Adjusting the maximum zone-centre vibration frequency of ZnTe (zinc blende) by varying the share of Te replaced by S

A search was made for the share of Te replaced by S at which the maximum zone-centre vibration frequency of ZnTe (zinc blende) equals 316.88 cm⁻¹ to within 7.00 cm⁻¹, using PET-MAD-S 1.6+D3(BJ) as implemented in UPET. Only the settings 0, 25, 50, 75 and 100 % can be examined, as the runs are restricted to these values.

Starting at 50 %, the calculation gives 279.28 cm⁻¹. Since the value falls short of the target and one run gives no indication of direction, the next calculation is placed at 25 %, yielding 267.01 cm⁻¹. The value moved away from the target, and the search therefore turns to 100 %, on the opposite side, yielding 329.55 cm⁻¹. A straight line through the last two results reaches the target at about 85 %. The nearest available setting is 75 %, which gives 294.56 cm⁻¹. No available setting meets the target of 316.88 cm⁻¹ within the tolerance. It falls between the results of the adjacent settings 75 % and 100 %, of which 100 % comes closest with 329.55 cm⁻¹. Linear interpolation between them places the target at roughly 91 %.